The task is to find, among 10 crystals that contain zinc, one with a minimum direct gap of 2.960 eV within 0.070 eV. The minimum direct gap is calculated with r2SCAN in VASP, candidate by candidate.

Known volume per atom of the candidates, from earlier calculations:

| candidate | structure | volume per atom (Å³) |
|---|---|---|
| HfZnCu2Se4 | I-42m | 22.913 |
| Mg2Zn2Se3S | Pm | 23.585 |
| TiZnN2 | I-42d | 12.001 |
| ZnAlNO | Pmc2_1 | 11.047 |
| MgZn3CdSe5 | R3m | 24.609 |
| MgZn3Te2Se2 | Pm | 26.561 |
| Ca2ZnMoO6 | I4/m | 11.675 |
| MgZnS2 | P4/mmm | 16.863 |
| Mg6ZnCdO8 | P2/m | 9.826 |
| Zn2Si2SbAsP2 | P1 | 21.445 |

In earlier results for crystals that contain zinc, the minimum direct gap is mostly smaller where the volume per atom is larger. This is used to pick candidates.

1. MgZnS2 comes first and gives 1.408 eV.
2. Too low. We move to a smaller volume per atom and take Mg6ZnCdO8 (9.826 Å³), which gives 3.464 eV.
3. A linear estimate from the last two results places the target near a volume per atom of 11.551 Å³. The closest remaining candidate is Ca2ZnMoO6, at 11.675 Å³, which gives 2.531 eV.
4. A straight line through the last two results puts the target at a volume per atom of about 10.825 Å³. Of the remaining candidates, ZnAlNO comes nearest (11.047 Å³) and gives 2.914 eV.

This crystal is therefore the one looked for. Search complete after four runs.